I looked for the biaxial strain in the (0001) plane at which GaInP2 (P3m1) has a mean nearest-neighbour distance of 2.460 Å, within 0.002 Å. The runs used GFN1-xTB in tblite. The calculations can only be done at -3, -1.5, 0, +1.5 and +3 %, so those are the values to pick from.

I started at 0 %. That gave 2.483 Å.

We are too high at this point. It is known that stretching a crystal usually moves its atoms apart. That points to −3 %, which gives 2.459 Å. This lies within the tolerance of the target. The search took two runs.